The question here is at which strain along [11-20] under uniaxial stress the minimum direct gap of GaInN2 (P3m1) reaches 0.924 eV, within 0.007 eV. We answer it with GLLB-SC calculations in GPAW. Structure relaxation was done in an earlier step, using PBEsol. Calculations are possible at -3, -2, -1 and 0 %, and at no other settings.

The first run, at 0 %, gives 1.062 eV. With the first run at the end of the range already too high, every remaining candidate lies on one side. The workflow picks −1 % and obtains 1.018 eV. A straight line through the last two runs reaches the target at about −3.1 %. The nearest available setting is −3 %, which gives 0.920 eV. This is within the tolerance of the target, so the search stops here.

Here is the full list of runs described above, from first to last.

| strain (%) | minimum direct gap (eV) |
|---|---|
| 0 | 1.062 |
| −1 | 1.018 |
| −3 | 0.920 |